### Tuning the mean nearest-neighbour distance of Si3Ge9Sn4 (Cm) by biaxial strain in the (100) plane

At which biaxial strain in the (100) plane does the mean nearest-neighbour distance of Si3Ge9Sn4 (Cm) reach 2.4657 Å, within 0.0020 Å? Calculations with TPSS in VASP 6.6.1 answer this. No settings other than -3, -2, -1 and 0 % are available for runs.

At 0 % the result is 2.5051 Å. The value so far is too high. Since stretching a crystal usually moves its atoms apart, the next run uses −2 %, which gives 2.4797 Å. By a straight line through the last two runs, the target lies near −3.1 %. At −3 %, the nearest available setting, the result is 2.4663 Å. That is close enough to the target, so the search stops here.